At which pressure does the density of Hf3TiO8 (I-42m) reach 9.73 g/cm³, within 0.03 g/cm³? We answer this with PBEsol calculations in VASP 6.6.1. We can run the calculation at 0, 4, 8, 12 and 16 GPa, but not at any other setting.

The search begins at 0 GPa, which gives 9.24 g/cm³.

The current result is too low, and pressure raises the density. The search accordingly continues with 8 GPa and obtains 9.57 g/cm³.

The straight line through the last two results meets the target at roughly 11.9 GPa. Running at the nearest setting, 12 GPa, gives 9.72 g/cm³.

The target is reached at 12 GPa, where the value is 9.72 g/cm³.